The task is to find, among 13 crystals of space group Fm-3m, a crystal whose band gap is 1.7 eV within 0.3 eV. Each candidate is computed in turn with r2SCAN in GPAW. Structural relaxation was not part of these runs: it had been done before with PBEsol.

The candidates, with their known mean atomic mass, are:

| candidate | mean atomic mass (u) |
|---|---|
| K2TaPO6 | 39 |
| Ni3Si | 51 |
| TiSnPb2O6 | 68 |
| Cs3Sb | 130 |
| Hg3Bi | 203 |
| Rb2SnBr6 | 85 |
| CoNi7 | 59 |
| Rb3W | 110 |
| K2MgZnF6 | 28 |
| Cs2NaScF6 | 45 |
| Cs2SnI6 | 127 |
| Fe3Si | 49 |
| Rb2LiMoF6 | 39 |

To guide the choice, we use a trend from earlier results for crystals of space group Fm-3m: those with a higher mean atomic mass mostly have a smaller band gap. The first candidate is Cs2SnI6, whose band gap comes out as 0.2 eV. Too low, then. Next is Rb3W, whose mean atomic mass of 110 u is lower, and it yields 0.0 eV. Here the rule of thumb fails: Rb3W lies further from the target, so more than mean atomic mass matters. The search proceeds. To bring the value up, the next candidate has a lower mean atomic mass: Rb2SnBr6 (85 u). It returns 1.6 eV. Here we have found the crystal in question, and no further run is needed.